Searching crystals that contain potassium for a target maximum zone-centre phonon frequency without LO shift

Which of 16 crystals that contain potassium has a maximum zone-centre phonon frequency without LO shift of 110 cm⁻¹, within 20 cm⁻¹? Candidates are calculated one at a time with PET-MAD-S 1.6 using UPET.

Each candidate has a known mean nearest-neighbour distance from previous calculations. The table shows these values.

| candidate | mean nearest-neighbour distance (Å) |
|---|---|
| K2MgI4 (I4/mmm) | 3.0672 |
| K6SiTe (Pmmm) | 3.4016 |
| KNbO3 (P4mm) | 2.0882 |
| K2SnI6 (Fm-3m) | 3.1407 |
| KYCdN2 (P-4m2) | 2.4647 |
| KTiS2 (P-3m1) | 2.6468 |
| K2ZnCdP2 (P-6m2) | 2.7892 |
| KSrN (P4_2/mmc) | 2.6132 |
| K2AgF4 (I4/mmm) | 2.2767 |
| KBeSb (P6_3/mmc) | 2.8317 |
| K3Sb (Fm-3m) | 3.6494 |
| KNa2S3 (Amm2) | 2.5409 |
| K2PdF4 (P4/mmm) | 2.1966 |
| CsKH2F4 (I422) | 1.5914 |
| KAgBr2 (P4/mmm) | 3.2415 |
| KNa2BiF6 (Fm-3m) | 2.4758 |

Candidates are chosen with one trend in mind. In earlier results for crystals that contain potassium, those with a larger mean nearest-neighbour distance mostly show a lower maximum zone-centre phonon frequency without LO shift. The first crystal tried is K2MgI4, with a maximum zone-centre phonon frequency without LO shift of 185 cm⁻¹. The result is above the target. The next candidate should have a larger mean nearest-neighbour distance. That is K2SnI6, at 3.1407 Å, which gives 162 cm⁻¹. The value exceeds the target. The search moves to a larger mean nearest-neighbour distance. KAgBr2 has 3.2415 Å and gives 175 cm⁻¹. This goes against the rule of thumb. KAgBr2 moved the result away from the target. Factors other than the mean nearest-neighbour distance play a part. Being too high, this value points to a crystal with a larger mean nearest-neighbour distance. K6SiTe, with 3.4016 Å, is calculated next and gives 158 cm⁻¹. This lies above the target. Next is K3Sb, whose mean nearest-neighbour distance is larger, at 3.6494 Å. Its result is 119 cm⁻¹. The result is within the tolerance of the target. This crystal is the answer, found after five runs.